We ask at which strain along [0001] under uniaxial stress the maximum zone-centre phonon frequency without LO shift of LiAlO2 (R-3m) reaches 845.14 cm⁻¹, within 0.50 cm⁻¹. We answer this with rigid-ion Morse calculations in LAMMPS 22 Jul 2025. Calculations are available only at -0.5, 0, +0.5 and +1 %.

The first run, at 0 %, gives 848.65 cm⁻¹.

The first value is too high. To learn which way to move, we run at -0.5 %. This gives 851.93 cm⁻¹.

Fitting a straight line to the last two points gives roughly +0.54 %. The nearest setting we can use is +0.5 %. It returns 845.34 cm⁻¹.

With this result inside the tolerance, the search stops.